We want to find the biaxial strain in the (001) plane that brings the density of Ta2NbSi6 (C222) to 7.87 g/cm³, give or take 0.02 g/cm³, using PBEsol in GPAW. Runs can be done at -1, 0, +1 and +2 %, but not at any setting in between or beyond.

At +2 %, the first result is 7.74 g/cm³. The current result is too low. Given that stretching a crystal usually lowers its density, the setting +1 % is the sensible next step, and it yields 7.87 g/cm³. That falls close enough to 7.87 g/cm³, and the search is done.